Searching hafnium-doped crystals that contain oxygen for a target substitution energy

Among 8 hafnium-doped crystals that contain oxygen, the aim is to find a crystal with a substitution energy of -6.37 eV, within 0.20 eV. The calculations use PBE in Quantum ESPRESSO and treat one candidate at a time.

For each candidate, the distance to the site's neighbours is already known from earlier calculations and is given below.

\begin{tabular}{lrrr}
\hline
candidate & crystal structure & defect & mean distance to neighbours (Å) \\
\hline
TiTa2NiO8 & Imm2 & Hf-doped, cell of 36 atoms & 2.0827 \\
ZrO2 & P4\_2/nmc & Hf-doped, cell of 24 atoms & 2.0717 \\
SrSnO3 & cubic perovskite & Hf-doped, cell of 40 atoms & 2.0654 \\
TiO2 & P4\_2/mnm & Hf-doped, cell of 24 atoms & 2.0746 \\
Zr4H7O & P-43m & Hf-doped, cell of 24 atoms & 2.0815 \\
ZrTiO4 & I-4m2 & Hf-doped, cell of 30 atoms & 2.0788 \\
La2O3 & P-3m1 & Hf-doped, cell of 30 atoms & 2.2397 \\
NbMnO4 & Cmmm & Hf-doped, cell of 24 atoms & 2.0731 \\
\hline
\end{tabular}

Among hafnium-doped crystals that contain oxygen, a larger distance to the site's neighbours has mostly gone with a higher substitution energy in earlier results, and the search uses this as a guide.

The search starts with Hf-doped TiO2, which gives a substitution energy of -1.24 eV.

This is above the target, and Hf-doped SrSnO3 is chosen next for its smaller distance to the site's neighbours of 2.0654 Å. It yields -6.29 eV.

This is the crystal sought, since its result meets the target of -6.37 eV.